Among 13 crystals of space group Cmmm that contain nickel, we want one with a mean nearest-neighbour distance of 2.485 Å, give or take 0.003 Å. The calculations use MEAM in LAMMPS and treat one candidate per run.

For every candidate, the mean atomic mass is known beforehand and given below.

```
candidate  mean atomic mass (u)
Fe5Ni                      56.3
Ni2Pt                     104.2
Al3CoNi2                   42.9
FeCoNi2                    58.0
MnCo2Ni5                   58.3
Ni3Pt                      92.8
MnFeNi6                    57.9
Mn2FeNi9                   57.8
Ni5Pt                      81.4
MnFe2Ni5                   57.5
Fe7Co5Ni2                  57.4
MnFe2Ni9                   57.9
FeNi                       57.3
```

The search is guided by a trend seen in earlier results for crystals of space group Cmmm that contain nickel. Those with a higher mean atomic mass mostly also have a larger mean nearest-neighbour distance.

For the first candidate, Fe7Co5Ni2, the calculation gives 2.465 Å. Too low, so we choose a higher mean atomic mass. The next candidate is MnCo2Ni5 (58.3 u), which gives 2.486 Å. This crystal therefore meets the target of 2.485 Å, and the search is complete after two runs.